To find the biaxial strain in the (110) plane that gives SrTaO3 (cubic perovskite) a density of 7.69 g/cm³ within 0.02 g/cm³, I ran AM05 calculations in VASP 6.6.1. The available settings for runs are 0, +1.5, +3 and +4.5 %, and no others.

I started at +3 %, which gives 7.82 g/cm³. The value so far is too high. Since stretching a crystal usually lowers its density, the next run was +4.5 %, which gave 7.69 g/cm³. That is close enough to 7.69 g/cm³, so no further runs are needed.